# Finding the biaxial strain in the (001) plane that gives CoSi2 (fluorite) a chosen in-plane stress

For CoSi2 (fluorite), the in-plane stress should reach 6.42 GPa, within 0.60 GPa. The task is to find the biaxial strain in the (001) plane at which this happens. Each run is a PBE calculation in VASP. The calculations can only be done at -3, -1.5, +1.5 and +3 %.

The search begins at -1.5 %. Here the result is -3.01 GPa.

So far the result is too low. Since more stretching needs more tensile stress, the next setting should be +3 %. The run with +3 % gives 6.23 GPa.

This is within the tolerance. The search is complete.